# Tuning the density of Hf4P4C (I4/mmm) through the biaxial strain in the (001) plane

The question was at which biaxial strain in the (001) plane the density of Hf4P4C (I4/mmm) reached 6.64 g/cm³, within 0.01 g/cm³. We answered it with PET-OMat-S calculations in UPET. The available settings were -3.6, -2.4, -1.2 and 0 %. No others could be used.

We started at 0 %. The result was 6.62 g/cm³. We had a value that was too low. The physics was clear: stretching a crystal usually lowers its density. So −2.4 % came next. Its result was 6.76 g/cm³. The runs at −2.4 % and 0 % bracketed the target. The next run was at −1.2 %, in between. It gave 6.68 g/cm³. The search ended without a match. −1.2 % and 0 % sat next to each other, and the target of 6.64 g/cm³ lay between their results. Both missed the tolerance. 0 % was closer and gave 6.62 g/cm³. Straight-line interpolation placed the target near −0.4 %.